# Finding a crystal with the right minimum direct gap among crystals of space group R-3c

Among 9 crystals of space group R-3c, we are looking for one with a minimum direct gap of 4.78 eV, within 0.10 eV. We compute the minimum direct gap for one crystal after another, using r2SCAN+rVV10 in VASP 6.6.1. The crystal structures were relaxed beforehand with PBE, and these calculations start from those structures. Here is the mean atomic mass of each candidate, known before the search starts.

\begin{tabular}{lr}
\hline
candidate & mean atomic mass (u) \\
\hline
Sc2O3 & 27.6 \\
CdCO3 & 34.5 \\
Ga2O3 & 37.5 \\
MgCO3 & 16.9 \\
LiBiO3 & 52.8 \\
CaCO3 & 20.0 \\
LiNbO3 & 29.6 \\
Al2O3 & 20.4 \\
ZnCO3 & 25.1 \\
\hline
\end{tabular}

To choose the next candidate, we lean on earlier results for crystals of space group R-3c, which show that those with a higher mean atomic mass mostly have a smaller minimum direct gap.

We begin with LiNbO3. The calculation gives 2.88 eV. With the value below the target, CaCO3 is tried next for its lower mean atomic mass of 20.0 u. The result is 5.75 eV. From the last two results, a straight line says we need a mean atomic mass of roughly 23.2 u. Among the remaining crystals, ZnCO3 is nearest with 25.1 u. Its result is 5.07 eV. A straight line through the last two results puts the target at a mean atomic mass of about 27.3 u. Of the crystals left, Sc2O3 comes closest with 27.6 u, and it gives 4.80 eV. This is the one, so we stop the search here.